# Finding the biaxial strain in the (010) plane at which TaNbO5 (Pm) reaches a set band gap

Sought is the biaxial strain in the (010) plane that brings the band gap of TaNbO5 (Pm) to 1.56 eV, to within 0.02 eV, as calculated with PBE in SIESTA. The setting must be one of -1.2, 0, +1.2 and +2.4 %, as no other runs are possible.

To begin, +2.4 % is tried, giving 1.94 eV. At the outermost setting the value was already too high. The remaining settings therefore all lie on one side, and +1.2 % comes next, giving 1.87 eV. Right direction, too short a step: -1.2 % is tried next and gives 1.57 eV. Since this lies within the tolerance of the target value, no further runs are needed.